Using MACE with MACE-MPA-0, we calculate the formation energy of 11 crystals that contain titanium one at a time, until one reaches -2.98 eV/atom within 0.10 eV/atom.

For each candidate, the mean nearest-neighbour distance from earlier calculations is as follows.

```
candidate	mean nearest-neighbour distance (Å)
Ti3AuC (Pm-3m)	2.25
Ti2CN (Pmm2)	2.13
La3Ti2N3O4 (Immm)	2.16
KScTi2O6 (P4/mmm)	2.07
TiAlCuRh (P4mm)	2.59
TiAlNi6 (P4/mmm)	2.53
Zr4Ti3N7 (C2/m)	2.18
LaTiGe3 (P6_3/mmc)	2.73
TiTaSi2 (R-3m)	2.53
BaSr2Ti3O9 (P4/mmm)	2.14
Ti2O3 (Pnma)	2.08
```

The choice is guided by earlier results for crystals that contain titanium: where the mean nearest-neighbour distance is larger, the formation energy is mostly higher as well. We start with Zr4Ti3N7, which gives -1.71 eV/atom. The value lies above the target. Next is KScTi2O6, whose mean nearest-neighbour distance of 2.07 Å is smaller, and it gives -2.93 eV/atom. With this result, the crystal that was looked for is found after two runs.